Finding the biaxial strain in the (001) plane that gives LaH2 (fluorite) a chosen minimum optical phonon frequency

Using PBEsol in VASP, we look for the biaxial strain in the (001) plane that brings the minimum optical phonon frequency of LaH2 (fluorite) to 831 cm⁻¹, within 2 cm⁻¹. The set of allowed settings is limited to 0, +1, +2 and +3 %.

As a starting point, we take +3 %. The result is 808 cm⁻¹. The first run was made at an extreme setting, and the result was below the target. This leaves settings on one side only. We therefore try +1 % next and obtain 831 cm⁻¹. That meets the target: at +1 %, the value is 831 cm⁻¹.